# Target gap between filled and empty levels for CaZn3O4 (Amm2): search over share of O replaced by N

For CaZn3O4 (Amm2), the share of O replaced by N giving a gap between filled and empty levels of 0.570 eV within 0.060 eV is located by calculations with PBEsol in Quantum ESPRESSO. Calculations are available only at the following settings: 0, 6.25, 12.5 and 25 %.

Run 1 is made at 0 % and gives 1.228 eV.

The first run used the extreme setting at one end of the available range, and its value was already too high. Only settings on one side of it could therefore bring the value down, and the next run used 6.25 %, which gave 0.545 eV. The result agrees with the target of 0.570 eV within the tolerance, so no further runs were made.